Finding the share of Br replaced by I at which Cs2AgBiBr6 (Fm-3m) has the band gap we want

Take Cs2AgBiBr6 (Fm-3m). We change its share of Br replaced by I until the band gap is 0.648 eV, within 0.010 eV. The calculations are PBEsol, done in VASP. Nothing between the listed points is computed. The available settings are 0, 16.7, 66.7, 83.3 and 100 %.

Start with 66.7 %. The value comes out at 0.729 eV. We are above the target. To learn which way to move, we run at 83.3 %. The result is 0.679 eV.

Use the last two points for a linear estimate. That gives about 94 %. The available setting nearest to it is 100 %, with 0.626 eV. We have bracketed 0.648 eV between 83.3 % and 100 %. There is no setting between these two. Neither result is close enough. The best we have is 100 %, at 0.626 eV. Interpolating linearly, the target would sit at about 93 %.